The pressure is sought at which GePb3 (P-4m2) has a lattice parameter a of 4.62 Å, with a tolerance of 0.01 Å. Calculations with PBE in GPAW decide the question. The set of permitted settings is restricted to 0, 1, 2 and 3 GPa.

Run 1: at 1 GPa, result 4.69 Å. It is known that pressure usually shortens the lattice parameters. With the present value too high, the next run uses 2 GPa and gives 4.65 Å.

A straight line through the last two runs reaches the target at about 2.8 GPa. The nearest available setting is 3 GPa, which gives 4.62 Å. With this result the target of 4.62 Å is reached within the tolerance, and the search stops.